# Crystals of space group I4/mmm: selection by mean nearest-neighbour distance

Among 9 crystals of space group I4/mmm, one with a mean nearest-neighbour distance of 2.85 Å (tolerance 0.04 Å) is sought. Candidates are calculated one by one using vdW-DF-C09 in SIESTA.

Candidates and their known mean atomic masses:

| candidate | mean atomic mass (u) |
|---|---|
| Sr2ZnN2 | 54 |
| Pb5Te4S | 158 |
| CdGe4S5 | 56 |
| Sc2BC2 | 25 |
| Sr2SnO4 | 51 |
| Na4AsBr | 41 |
| Sn5Te4S | 114 |
| Al2Mo | 50 |
| LaCo2P2 | 64 |

For crystals of space group I4/mmm, earlier results link a higher mean atomic mass to a mostly larger mean nearest-neighbour distance. The next candidate is chosen on that basis.

1. The first candidate is Sr2SnO4. Its mean nearest-neighbour distance comes out as 2.15 Å.
2. The value falls short of the target. Next is Sn5Te4S, which has a higher mean atomic mass (114 u). Result: 3.05 Å.
3. Too high. Moving to a lower mean atomic mass, LaCo2P2 (64 u) is calculated and yields 2.39 Å.

Result of three runs: the target of 2.85 Å was not reached. According to the data collected and the rule used to choose candidates, the wanted crystal should have its mean atomic mass between 64 u and 114 u. No untried candidate lies in that interval. The nearest value was 3.05 Å, for Sn5Te4S.